The question is which of 9 crystals that contain fluorine reaches an elastic constant C44 of 34.2 GPa within 1.0 GPa. Calculations with PBE+D3(BJ) in SIESTA address one candidate at a time.

Earlier calculations give the following values of formation energy for the candidates.

| candidate | structure | formation energy (eV/atom) |
|---|---|---|
| KAgSiF6 | F-43m | -2.6429 |
| KAgGeF6 | F-43m | -2.2490 |
| KAgSnF6 | F-43m | -2.2571 |
| BaLiTeF | P4/nmm | -2.4921 |
| K2MgH2F2 | I4/mmm | -1.8416 |
| Cs2CdF4 | I4/mmm | -2.7632 |
| Cs2CdCl2F2 | I4/mmm | -2.2702 |
| Li2SnF6 | P-31m | -2.9705 |
| CaPbF4 | R-3m | -3.2645 |

The choice relies on earlier results for crystals that contain fluorine: where the formation energy is higher, the elastic constant C44 is mostly lower.

KAgSiF6 is calculated first: 8.8 GPa. The value is too low. CaPbF4, with a lower formation energy of -3.2645 eV/atom, comes next and gives 34.5 GPa. This crystal satisfies the search for 34.2 GPa. Total: two runs.